I looked for the strain along [0001] under uniaxial stress that brings the mean nearest-neighbour distance of LaLuCO (R3m) to 2.428 Å, within 0.001 Å, using SevenNet-0 in SevenNet. Only -3, -1.5, 0, +1.5 and +3 % are available as settings for the runs, so intermediate values can't be checked directly.

At 0 %, the first calculation comes out at 2.425 Å.

Too low. With only one point it isn't clear which way to move, so I tried -3 % next and got 2.434 Å.

The linear estimate from the last two runs is about -1.0 %. I used the nearest available setting, -1.5 %, and got 2.428 Å.

Good enough, as it's inside the tolerance, and the search ends there.